The aim was to find the biaxial strain in the (0001) plane at which the minimum direct gap of WMoSe2S2 (P3m1) reached 0.85 eV, within 0.03 eV. Calculations with GFN1-xTB in tblite were used to answer this. The workflow allowed runs at -2, -1, 0, +1 and +2 % and at no other settings.

The search began at 0 %, which gave 0.65 eV.

Being too low, the first result alone did not indicate which way to move. A second run at -2 % gave 0.90 eV.

Because the target lay between the results for -2 % and 0 %, the search continued at -1 %. This gave 0.77 eV.

No available setting met the tolerance. Settings -2 % and -1 % were neighbours whose results bracketed the target of 0.85 eV, yet both fell outside the tolerance. The closest result, 0.90 eV, came from -2 %. Linear interpolation between them placed the target at about -1.6 %.

All runs were recorded in the following table in the sequence in which they were made.

| strain (%) | minimum direct gap (eV) |
|---|---|
| 0 | 0.65 |
| -2 | 0.90 |
| -1 | 0.77 |